Here's the question. At what biaxial strain in the (10-10) plane does the mean nearest-neighbour distance of InPdSn2 (P-3m1) reach 2.7095 Å, within 0.0030 Å? We answer it with PBEsol calculations in GPAW. The choices are -2.4, -1.2, 0, +1.2 and +2.4 %. Those are the only settings we can run.

The first run is at -1.2 %, and it gives 2.7275 Å. Right now we are too high. Here is the physics: stretching a crystal usually moves its atoms apart. That points to -2.4 %. The result is 2.7100 Å. That is close enough to 2.7095 Å. The search is done after two runs.